The aim is to find the thickness of a film with (110) faces at which TaC (zinc blende) has a mean nearest-neighbour distance of 2.043 Å, to within 0.002 Å. Each run uses r2SCAN in VASP. No setting other than 6.8, 10.2, 13.6 and 17 Å is available for a run.

Starting at 17 Å, the calculation returns 2.059 Å.

A value too high at the extreme setting leaves settings on one side only. Of these, 10.2 Å comes next. Its result is 2.043 Å. The search ends here, after two runs. The result is within the tolerance.